The task is to find the share of Pt replaced by Pd that gives PtS (P4_2/mmc) a bulk modulus of 116 GPa. The result may differ from the target by 2 GPa. Each run uses PBEsol in VASP. We can run calculations at the following settings only: 0, 25, 50, 75 and 100 %.

At 50 %, the first run gives 130 GPa. This is too high. With one run, the right direction is unknown. The second run uses 100 %. Its result is 116 GPa. This is within the tolerance of the target. The search stops here.